CdMoSeO6 (single layer): biaxial strain in its plane needed for a chosen film height

Target: a film height of 7.63 Å for CdMoSeO6 (single layer), within 0.02 Å, to be reached by adjusting the biaxial strain in its plane. Runs use WC in SIESTA 5.4.2. The settings open to us are limited to -3, -1.5, 0, +1.5 and +3 %.

Run one is at 0 % and gives 7.79 Å. Too high. With one point the direction is unknown, so the next run is at −1.5 %, giving 7.89 Å.

Following a straight line through the last two runs, about +2.4 % should hit the target. At +3 %, the nearest setting available, the result is 7.62 Å. Target reached within the tolerance after three runs, so no further runs are needed.